Using LAMMPS and Stillinger-Weber, a series of runs was performed on Zn3HgS4 (P3m1) to locate the biaxial strain in the (0001) plane at which its volume per atom equals 21.200 Å³ within 0.030 Å³. The available settings are limited to -1.5, -0.75, 0, +0.75 and +1.5 %.

The value obtained at 0 %, the starting point, is 21.056 Å³.

The result up to this point is too low. Given that stretching a crystal usually gives it more volume, the setting +0.75 % is taken next, and it gives 21.209 Å³.

This result is close enough to the target, within the stated tolerance, and the search ends at this point.